Tuning the volume per atom of Ge (diamond) through the strain along [110] under uniaxial stress

To find the strain along [110] under uniaxial stress at which Ge (diamond) attains a volume per atom of 22.69 Å³, within 0.01 Å³, we performed a series of PBEsol calculations with VASP. Since runs are possible only at -1, -0.5, 0, +0.5 and +1 %, the answer is restricted to these values.

The search started from 0 %, which gives a value of 22.82 Å³.

It is known that stretching a crystal usually gives it more volume. As the current result was too high, this pointed to -1 % as the next setting, and the run there gave 22.68 Å³.

This value lies within the tolerance, so the search was complete after two runs.

If one interpolates between the runs, the target of exactly 22.69 Å³ is reached near -0.929 %.